This study searches among 12 crystals of three elements for one with a band gap of 2.4 eV, to within 0.1 eV, calculating candidates one by one with mBJ in VASP. Structural relaxation was carried out in advance with PBEsol, and the values were calculated for those structures.

The mean atomic mass is already known for each candidate and is listed in the following table.

| candidate | structure | mean atomic mass (u) |
|---|---|---|
| MgAl2O4 | spinel | 20 |
| TiGe3O8 | C2/m | 33 |
| Sc2ZnO4 | R3m | 31 |
| ScInN2 | I4_1/amd | 47 |
| FePO3 | R3m | 27 |
| YNbO4 | P2/c | 41 |
| ZrTiO4 | I-4m2 | 34 |
| YScN2 | Cm | 40 |
| GaAlSb2 | P-4m2 | 85 |
| Rb2PtSe2 | Immm | 105 |
| CaAu2O4 | I4_1/a | 71 |
| Cd6Te5Se | P3m1 | 116 |

The search is guided by a trend seen in earlier results for crystals of three elements, where a higher mean atomic mass mostly comes with a smaller band gap.

Starting with ZrTiO4, we obtain 3.1 eV. To bring the value down toward the target, we move to a higher mean atomic mass with ScInN2, whose mean atomic mass is 47 u. Its result is 2.4 eV. The result falls within the tolerance, so this crystal is the one sought, found after two runs.